We searched for the strain along [0001] under uniaxial stress that brought the minimum direct gap of InP (wurtzite) to 0.571 eV, to within 0.010 eV, using PBE+D3(BJ) calculations in Quantum ESPRESSO. All crystal structures had been relaxed beforehand using r2SCAN. Only a fixed set of settings was available for the simulations: -1, 0, +1 and +2 %.

The initial run was made at +2 % and gave 0.490 eV. An extreme setting opened the search and produced a value below the target. The next step therefore went the only way left, to +1 %, where the result was 0.568 eV. This settled it: +1 % gave 0.568 eV, meeting the target of 0.571 eV after two runs.